### Setting the mean nearest-neighbour distance of Mg7ZnO8 (P2/m) through the biaxial strain in the (010) plane

The question is at which biaxial strain in the (010) plane the mean nearest-neighbour distance of Mg7ZnO8 (P2/m) reaches 2.061 Å, within 0.004 Å. I answer it with PBE calculations in VASP 6.6.1. The available runs cover -3, -1.5, 0, +1.5 and +3 %, with nothing in between.

I start at +3 % and get 2.145 Å.

So far the value comes out too high. I choose 0 % next because stretching a crystal usually moves its atoms apart, and it gives 2.120 Å.

The last step goes the right way but not far enough, so I move on to -1.5 %. It gives 2.092 Å.

A straight line through the last two results points to about -3.2 %. I run -3 %, the closest setting available, and it gives 2.061 Å.

It falls within the tolerance, which ends the search after four runs.